Search across crystals that contain lanthanum for a given formation energy

Which of the 13 crystals that contain lanthanum has a formation energy of −3.388 eV/atom, to within 0.100 eV/atom? The formation energy is calculated for one candidate at a time with PBEsol in CP2K 2026.2.

For all candidates, the mean atomic mass is available in advance:

| candidate | structure | mean atomic mass (u) |
|---|---|---|
| La2In8Rh | P4/mmm | 118 |
| LaS | rock salt | 85 |
| La2CoPdSi4 | Amm2 | 69 |
| La2LuAlO6 | P4/mmm | 58 |
| LaLuV2O8 | I-4m2 | 45 |
| La2YScO6 | P4/mmm | 51 |
| La2CuAgSb4 | P-4m2 | 117 |
| LaScAl4 | F-43m | 49 |
| LaYTa2O8 | P1 | 60 |
| LaY2Al3O9 | Cm | 36 |
| La2Ti2O7 | Cmc2_1 | 44 |
| La3Hg | I4/mmm | 154 |
| LaTl3 | Cu3Au type | 188 |

The search draws on a trend seen in earlier results for crystals that contain lanthanum, where a higher mean atomic mass mostly comes with a higher formation energy.

The search starts with La3Hg. Its formation energy comes out at −0.237 eV/atom. As the value exceeds the target, a crystal with a lower mean atomic mass is chosen next. This is La2Ti2O7, at 44 u, and the result is −3.397 eV/atom. As this falls within the tolerance, the search ends with this crystal after two runs.